# Finding the biaxial strain in the (001) plane that gives SrZr2PbO6 (I-42m) a wanted strain normal to the plane

For SrZr2PbO6 (I-42m), we look for the biaxial strain in the (001) plane that brings the strain normal to the plane to 2.070 %, within 0.200 %. Each setting is calculated with PBEsol, using VASP 6.6.1. The calculations are limited to -3, -1.5, +1.5 and +3 %, and no other settings are possible.

Run 1 is at +1.5 %. It gives -0.850 %.

The value so far is too low. Since a crystal that is stretched in a plane usually gets thinner across it, the next setting should lie on the side that corrects this, so the next run uses -1.5 %. It gives 0.956 %.

From the last two results, a straight line meets the target at roughly -3.4 %. The run at -3 %, the closest available, gives 2.011 %.

That is close enough to the target 2.070 %, and the search ends after three runs.